At which strain along [0001] under uniaxial stress does Al2Cu4Pt (R3m) have a transverse strain of -0.33 %? Tolerance 0.04 %. Runs use EAM in LAMMPS. We can compute at -1.6, -0.8, +0.8 and +1.6 % and at no other settings.

Run 1, at +1.6 %, gives -0.43 %.

Value too low at this point. A crystal that is stretched in one direction usually shrinks across it, so we try +0.8 % next. The run gives -0.22 %. None of the settings gives a result within the tolerance. The target, -0.33 %, lies between the results of the neighbours +0.8 % and +1.6 %. +1.6 % is nearest, with -0.43 %. A straight line between them gives about +1.22 % at the target.